In this example we had 11 crystals of space group P4/mmm and wanted to find one with an elastic constant C11 of 406.4 GPa, within 10.0 GPa. We calculated the elastic constant C11 with PET-OMat-S in UPET, one candidate at a time. Before starting, we collected the mean nearest-neighbour distance of every candidate from earlier calculations, as shown in the following table.

| candidate | mean nearest-neighbour distance (Å) |
|---|---|
| NiCu6Pt | 2.54 |
| VFe5Co4 | 2.46 |
| TiAgIr2 | 2.76 |
| TiMoN2 | 2.14 |
| CoNi | 2.46 |
| MnCd2 | 2.80 |
| Ti3AlRu2 | 2.67 |
| Cs2CdPbBr5Cl | 3.07 |
| AlNiCu2 | 2.52 |
| Al4Ni3Rh | 2.51 |
| Zr2NiPd | 2.81 |

We used a trend seen in earlier results for crystals of space group P4/mmm: those with a larger mean nearest-neighbour distance mostly had a lower elastic constant C11. This guided which candidate we picked.

Our first calculation was for Zr2NiPd, which gave 112.2 GPa.

The result was below the target. We therefore picked TiMoN2, with a smaller mean nearest-neighbour distance of 2.14 Å, and got 408.4 GPa.

We found our crystal: TiMoN2, with 408.4 GPa. In total we made two runs.